### Screening crystals that contain zinc for a given minimum direct gap

We look for a minimum direct gap of 1.7 eV, within 0.1 eV, among 9 crystals that contain zinc. Each candidate is calculated in turn with PBE in VASP 6.6.1. Earlier calculations give the following values of volume per atom for the candidates.

| candidate | structure | volume per atom (Å³) |
|---|---|---|
| Li2ZnSnSe4 | I-4 | 25.50 |
| MgZn3HgTe5 | R3m | 31.91 |
| Zn4CdS5 | I-4m2 | 21.27 |
| ZnAlInO4 | Imma | 11.51 |
| Mg2Zn3O5 | R-3m | 9.96 |
| MgSc4ZnN4F4 | F-43m | 13.29 |
| ZnSe | P6_3mc | 23.64 |
| YNbZn2O6 | Cc | 13.55 |
| Mg3Zn2Be3S8 | C2/m | 17.51 |

In previous results for crystals that contain zinc, the minimum direct gap is mostly smaller when the volume per atom is larger. That trend guides which candidate to try.

First calculated: Li2ZnSnSe4, giving 1.5 eV. That is below the target, so the next candidate has a smaller volume per atom: ZnSe, at 23.64 Å³. It gives 1.1 eV. For ZnSe the value went the wrong way. This shows that volume per atom is only a rough guide, and the search continues. Since the value lies below the target, we take Mg3Zn2Be3S8, whose volume per atom is smaller at 17.51 Å³. Its result is 1.9 eV. Through the last two results a straight line suggests a volume per atom near 19.04 Å³. Zn4CdS5, at 21.27 Å³, is the nearest of the remaining candidates and gives 1.7 eV. Since this lies within the tolerance, the search ends with this crystal.